Finding the biaxial strain in the (001) plane that gives SiGeSnS6 (Cc) a chosen density

We want to find the biaxial strain in the (001) plane at which SiGeSnS6 (Cc) has a density of 3.17 g/cm³, within 0.01 g/cm³. To find it, we use calculations with r2SCAN, carried out in VASP 6.6.1. Calculations are available only at the following settings: -3, -2, -1 and 0 %.

The search begins at 0 %, where the result is 3.09 g/cm³.
The value so far is too low. Since stretching a crystal usually lowers its density, the next setting should lie on the side this indicates, so we try −2 %. It gives 3.16 g/cm³.
This is within the tolerance of the target, so the search ends here.